We determine the strain along [110] under uniaxial stress at which the mean nearest-neighbour distance of B2TeS2 (I4_1md) reaches 2.0111 Å within 0.0005 Å, using PET-MAD-S 1.6 calculations in UPET 0.3.1. Calculations are available only at the following settings: -3.6, -2.4, -1.2 and 0 %.

The first run, at 0 %, gives 2.0126 Å. The current value is too high. Since stretching a crystal usually moves its atoms apart, the next run uses -1.2 % and gives 2.0113 Å. The target of 2.0111 Å is thus reached within tolerance after two runs.